## Tuning the density of RbBr (rock salt) by strain along [001] under uniaxial stress

This memo reports a search for the strain along [001] under uniaxial stress at which RbBr (rock salt) has a density of 3.483 g/cm³, to within 0.006 g/cm³. All runs use PBE+D3(BJ) in Quantum ESPRESSO. Runs are available only at -3, -2, -1 and 0 %.

First, at −3 %: 3.495 g/cm³.

Current result: too high. It is known that stretching a crystal usually lowers its density. That points to −1 %, which gives 3.437 g/cm³.

The runs at −3 % and −1 % fall on either side of the target. At −2 %, in between, the value is 3.466 g/cm³.

Result of the search: no setting found. The target, 3.483 g/cm³, falls between the values for the neighbouring settings −3 % and −2 %, and neither is close enough. −3 % is nearer, at 3.495 g/cm³. Interpolating linearly, the target would be reached at about −2.6 %.